Searching crystals of three elements for a target longitudinal speed of sound

This record follows a search through 11 crystals of three elements for a longitudinal speed of sound of 8.82 km/s, within 0.09 km/s. Each candidate is calculated in turn with PET-OMAD-S, using UPET. For each candidate, the mean nearest-neighbour distance from earlier calculations is as follows.

| candidate | mean nearest-neighbour distance (Å) |
|---|---|
| HfTiSi4 (Amm2) | 2.5231 |
| B5As2P3 (R3m) | 1.9723 |
| Cu2AgIr (P3m1) | 2.5736 |
| ScHf3N4 (Pm-3m) | 2.2421 |
| Ba2SnS3 (P-3m1) | 3.0569 |
| Mg2TeS (Cm) | 2.5411 |
| YPd2Si2 (I4/mmm) | 2.5253 |
| Ta5WN6 (Pmm2) | 2.1962 |
| VGe2Sb (R3m) | 2.5696 |
| RuTeSe (Pmn2_1) | 2.5127 |
| GaInN2 (R3m) | 1.9948 |

Earlier results for crystals of three elements show that those with a larger mean nearest-neighbour distance mostly have a lower longitudinal speed of sound. This guides the choice of the next candidate.

Starting with Ta5WN6, we obtain 6.19 km/s. Too low. Moving to a smaller mean nearest-neighbour distance, the search takes B5As2P3, at 1.9723 Å, which returns 8.79 km/s. That matches the target of 8.82 km/s, so this crystal is the one sought.